Selection among crystals that contain silver by bulk modulus

A crystal with a bulk modulus of 118 GPa within 4 GPa is sought among 12 crystals that contain silver. The calculations, performed one candidate at a time, employ PET-OMat-S in UPET 0.3.1.

The formation energy of each candidate, known from earlier calculations, is listed below.

```
candidate            formation energy (eV/atom)
Co3Ag (P-6m2)                             0.246
Co2NiAg (Pmm2)                            0.308
CoCuAgSn (Pmmm)                           0.142
Ga2AgAsSeS (C222_1)                      −0.407
Lu2AgGe2 (P4/mbm)                        −0.659
Y2MgNiAg (Cmmm)                          −0.371
In8Ni2AgAu (P422)                        −0.073
CoCuAg2 (P-6m2)                           0.288
CoAg2SiTe4 (I-4)                         −0.030
Ga4Ag4TeSeS6 (P1)                        −0.465
Ag3Au2PdSn2 (Pm)                         −0.137
YAg2B2C (I4/mmm)                         −0.063
```

Within crystals that contain silver, a higher formation energy has mostly been found together with a higher bulk modulus in previous results, and this observation informs which candidate is examined next.

1. The first candidate is In8Ni2AgAu, with a calculated bulk modulus of 66 GPa.
2. The result being too low, the search proceeds to Co2NiAg, whose formation energy of 0.308 eV/atom is higher. It returns 150 GPa.
3. A straight line through the last two results places the target at a formation energy of about 0.163 eV/atom. Among the remaining candidates, CoCuAgSn (0.142 eV/atom) comes closest and gives 116 GPa.

With this result, the desired crystal has been found after three runs in total.